To find which of 12 crystals that contain niobium reaches a mean nearest-neighbour distance of 2.6937 Å within 0.0300 Å, we ran PBEsol calculations in SIESTA 5.4.2, one candidate at a time.

The table below gives the known mean atomic mass of each candidate.

```
candidate           mean atomic mass (u)
TaNbTl6Se8 (P-43m)                133.24
NbN (P-62m)                        53.46
TiNbO4 (Cmmm)                      34.13
Nb2SiC (P4/mmm)                    56.48
TaNbC2 (C2/m)                      74.47
YScTaNbO8 (P2)                     44.64
TaNbN2 (Pmm2)                      75.47
NbP (zinc blende)                  61.94
TaNb (CsCl type)                  136.93
NbInS4 (I-4)                       55.99
TaNb3Sb4 (Pmm2)                   118.34
NbMo (P2/m)                        94.43
```

Earlier results for crystals that contain niobium showed that those with a higher mean atomic mass mostly have a larger mean nearest-neighbour distance. This guided the choice of candidates. First calculated was NbP, with a mean nearest-neighbour distance of 2.3999 Å. The result fell short of the target, so we went to NbMo, whose mean atomic mass of 94.43 u is higher. It gave 2.7026 Å. So this was the crystal in question, found after two runs.